Finding the thickness of a film with (10-10) faces that gives Li2HfF6 (P-31m) the wanted electron affinity

Using PBEsol in Quantum ESPRESSO, I vary the thickness of a film with (10-10) faces until the electron affinity of Li2HfF6 (P-31m) is 1.316 eV to within 0.007 eV. I can only run the calculations at 4.3, 8.6, 12.9 and 17.2 Å.

First setting tried: 17.2 Å. Result: 1.178 eV. My starting point was already at the end of the range, and the result there was too low. That leaves only one direction to go, so the next run was 8.6 Å, which gave 1.219 eV. Right direction, not far enough. Next is 4.3 Å, further on, which gives 1.314 eV. Good enough: the result is within tolerance, and I made three runs in total.